# How the biaxial strain in the (001) plane can bring MgZnF4 (Cmmm) to a wanted maximum zone-centre phonon frequency without LO shift

In this section I look for the biaxial strain in the (001) plane that brings the maximum zone-centre phonon frequency without LO shift of MgZnF4 (Cmmm) to 485 cm⁻¹, within 2 cm⁻¹, with calculations done in VASP at the PBE level. Only the settings -2, -1, 0, +1 and +2 % were available for the runs.

The first run, at -2 %, gives 514 cm⁻¹. Run one used an end setting and came out too high. That leaves settings on one side only. Next is -1 %, which gives 502 cm⁻¹. Drawing a straight line through the last two results, the target would be reached at about +0.4 %. The closest setting available is 0 %, and it gives 491 cm⁻¹. A linear estimate from the last two runs puts the target near +0.5 %, so I chose the nearest available setting, +1 %, where the result is 480 cm⁻¹. Neither 0 % nor +1 % meets the tolerance, although the target of 485 cm⁻¹ lies between their results and the two settings are neighbours. The closest result is 480 cm⁻¹, from +1 %. Drawing a straight line between both results gives about +0.5 % for the target.